For W3MoSe4S4 (Pmm2), we seek the biaxial strain in the (010) plane at which the band gap equals 0.491 eV within 0.020 eV, using PBE+D3(BJ) calculations in VASP. For reference, the available settings are -2, -1, 0, +1 and +2 %, and no others.

The first run, at 0 %, gives 0.847 eV.

With the value too high and only one point so far, we add a run at +2 %, which gives 0.498 eV.

The result meets the target within the tolerance, which ends the search after two runs.